The aim is the biaxial strain in the (100) plane at which Si2GeSnO8 (Cmm2) has a density of 5.75 g/cm³, to within 0.01 g/cm³. Calculations use PBEsol in VASP. The choice is limited to -1.6, -0.8, 0, +0.8 and +1.6 %, since calculations are possible at these settings and at no others.

First, 0 %: the run gives 5.61 g/cm³.

It is known that stretching a crystal usually lowers its density. Because the current value is too low, the next run used −1.6 % and obtained 5.75 g/cm³. Since the result is within the tolerance, the search ends.